## Screening of crystals that contain molybdenum for a prescribed minimum direct gap

Sought is the crystal among 12 crystals that contain molybdenum with a minimum direct gap of 2.099 eV, within 0.030 eV. The minimum direct gap is calculated one candidate at a time with HSE06 in VASP 6.6.1. Relaxation of the crystal structures had been carried out with PBE+D3(BJ) in advance. Each candidate is listed below together with its known mean atomic mass.

\begin{tabular}{lr}
\hline
candidate & mean atomic mass (u) \\
\hline
MoSeS (P3m1) & 69.0 \\
WMo3S8 (Pmm2) & 60.7 \\
WMoO4 (P-6m2) & 57.3 \\
Mo2SeS3 (Pmn2\_1) & 61.2 \\
WMoS4 (Pm) & 68.0 \\
Mo4SeS7 (P3m1) & 57.3 \\
Mo2SeS3 (P3m1) & 61.2 \\
WMoSeS3 (Cm) & 75.8 \\
MoAsF (R3m) & 63.3 \\
TaVMo2O11 (R3m) & 40.0 \\
MoGeN2F4 (Amm2) & 34.1 \\
W3MoSe2S6 (P3m1) & 83.1 \\
\hline
\end{tabular}

Among crystals that contain molybdenum, a higher mean atomic mass has mostly been found together with a smaller minimum direct gap in earlier calculations, and the search is guided accordingly.

Mo2SeS3 (P3m1) is calculated first, giving 1.847 eV. Too low. A lower mean atomic mass is chosen next, that of WMoO4 (57.3 u), which yields 2.086 eV. This crystal is therefore the one that was sought, and the search ends.